**Search over biaxial strain in the (110) plane for a prescribed density in CaO (rock salt)**

The aim is to find the biaxial strain in the (110) plane at which the density of CaO (rock salt) equals 3.571 g/cm³ to within 0.009 g/cm³. Calculations were performed with PBEsol in CP2K. Within this data set, the setting takes the values -3.6, -2.4, -1.2 and 0 % only.

A first run was made at -1.2 %. It gives 3.451 g/cm³. It is known that stretching a crystal usually lowers its density. As the value so far is too low, the next run used -3.6 % and yielded 3.571 g/cm³. This value lies within the tolerance of the target, and the search stops here.